Using HISS in the unnamed plane-wave code, we go through 9 crystals with the antifluorite structure one at a time, looking for a lattice parameter a of 5.592 Å within 0.040 Å.

For each candidate we already know the mean atomic mass, shown in the table below.

| candidate | mean atomic mass (u) |
|---|---|
| Mg2Si | 26 |
| In2Ag | 113 |
| Cd2Si | 84 |
| In2Rh | 111 |
| In2Pd | 112 |
| Zn2Si | 53 |
| Al2Co | 38 |
| In2Au | 142 |
| Be2Si | 15 |

Earlier results for crystals with the antifluorite structure show that those with a higher mean atomic mass mostly have a larger lattice parameter a. We use this to guide the choice.

We begin with In2Pd, which gives 6.379 Å.

The value is too high. Going to a lower mean atomic mass, the next candidate is Al2Co at 38 u, giving 5.565 Å.

So Al2Co is our crystal, at 5.565 Å, found after two runs.